To find the biaxial strain in the (001) plane at which Pb4TeSeS2 (P2/m) has a band gap of 0.305 eV within 0.009 eV, runs at several settings are calculated with optB88-vdW in SIESTA 5.4.2. Calculations are available only at -1.5, -1, -0.5 and 0 %.

Starting at -1.5 %, the result is 0.242 eV. At the first setting, which lies at the edge of the range, the value was too low. The search continues on the only side left, with -1 %, and the result is 0.311 eV. The target is reached within the tolerance, and the search finishes here. By interpolation between the runs, the setting for exactly 0.305 eV is about -1.043 %.